The question is: what biaxial strain in the (001) plane brings the minimum direct gap of Sr3HfTiO7 (I4mm) to 4.347 eV, to within 0.006 eV? The calculations use PBE0 in VASP 6.6.1. The crystal structures were relaxed beforehand with a different method, r2SCAN. The available settings are -2.4, -1.2, 0, +1.2 and +2.4 %. Values between them cannot be run.

We start at 0 %. The result is 4.395 eV. This is too high. One run does not show which direction to go, so a second run is made at -1.2 %. It gives 4.428 eV. A linear estimate from the last two runs puts the target near +1.7 %. We use the closest available setting, +1.2 %. It gives 4.369 eV. The linear estimate from the last two runs is about +2.1 %. At +2.4 %, the nearest available setting, the result is 4.349 eV. This lies within the tolerance around the target, and the search is complete after four runs.